Screening crystals of space group Pm that contain nitrogen for a target estimated Vickers hardness

Which of 9 crystals of space group Pm that contain nitrogen has an estimated Vickers hardness of 8.5 GPa, within 0.4 GPa? To find out, the estimated Vickers hardness is calculated with PBE in VASP, one candidate at a time. What earlier calculations tell us about the bulk modulus of the candidates is summarised in this table.

| candidate | bulk modulus (GPa) |
|---|---|
| AlGaIn2N4 | 144.50 |
| GaAl3N4 | 189.02 |
| Al3GaP2N2 | 119.53 |
| Al2GaInN4 | 166.33 |
| Si3Ge2SnN8 | 153.72 |
| Ga2In2AsN3 | 104.81 |
| AlGaB2N4 | 234.99 |
| Si2Ge3SnN8 | 167.48 |
| Al3InP2N2 | 110.23 |

Earlier results for crystals of space group Pm that contain nitrogen offer a useful guide: among them, a higher bulk modulus mostly goes with a higher estimated Vickers hardness. That pattern shapes the choice of which candidate to try.

The search starts with GaAl3N4, which gives 17.6 GPa.

Since the value is above the target, the search moves to a crystal with a lower bulk modulus, namely Ga2In2AsN3 (104.81 GPa), which gives 7.5 GPa.

A straight line through the last two results puts the target at a bulk modulus of about 113.15 GPa. Of the crystals left, Al3InP2N2 comes closest with 110.23 GPa, and it gives 8.6 GPa.

This result is close enough to the target of 8.5 GPa, which makes this crystal the one sought.